For TaNbMo3 (Cm), which strain along [010] under uniaxial stress gives a volume per atom of 16.66 Å³, within 0.02 Å³? Each run is a PET-MAD-S 1.6 calculation in UPET. Only the following settings are available: -2, -1, 0, +1 and +2 %.

At 0 %, the first run gives 16.60 Å³.

Because stretching a crystal usually gives it more volume and the current value is too low, the next setting to try is +2 %. This yields 16.75 Å³.

A straight line through the last two runs reaches the target at about +0.8 %. The nearest available setting is +1 %. It gives 16.67 Å³.

That meets the tolerance, and the search stops after three runs.